### Search over biaxial strain in the (001) plane for a wanted density of Sr2ZrRuO6 (I4/m)

At which biaxial strain in the (001) plane would the density of Sr2ZrRuO6 (I4/m) come to 6.116 g/cm³, within 0.020 g/cm³? This was determined by PBEsol calculations in VASP 6.6.1. The set of settings at which runs could be made was restricted to -4.5, -3, -1.5 and 0 %.

The search began at 0 %, which gave 6.003 g/cm³. Because stretching a crystal usually lowers its density, a result that was too low indicated which side to search next. The workflow ran −3 % and obtained 6.256 g/cm³. The last two runs, joined by a straight line, pointed to about −1.3 %. At −1.5 %, the closest available setting, the result was 6.130 g/cm³. This value was accepted as within the tolerance, which ended the search.